The task here is to pick out, from 9 crystals of four elements, one with a mean nearest-neighbour distance of 2.4333 Å to within 0.0400 Å. The mean nearest-neighbour distance is calculated one crystal after another, using PBE in VASP.

The mean atomic mass is already known for each candidate:

```
candidate     structure  mean atomic mass (u)
LiAlSi2O6          C2/c                 18.61
Ni3Cu2Ag3Sn4       P2/m                 91.80
MgAlInO4            R3m                 32.87
Mg4AgBi2Sb3          Pm                 98.83
Na8TeSeO10           P1                 27.52
Zn4TeSe2S         I-42m                 72.39
In4As2PN            R3m                 81.76
LaScAl2O6          P3m1                 33.38
NaYTeSe             R3m                 79.62
```

Guide for the choice: in earlier results for crystals of four elements, those with a higher mean atomic mass mostly also have a larger mean nearest-neighbour distance. Na8TeSeO10 goes first and comes out at 2.0715 Å. That's too low, so next is a crystal with a higher mean atomic mass: Zn4TeSe2S, at 72.39 u. It gives 2.4405 Å. That matches the target of 2.4333 Å, and the search is done after two runs.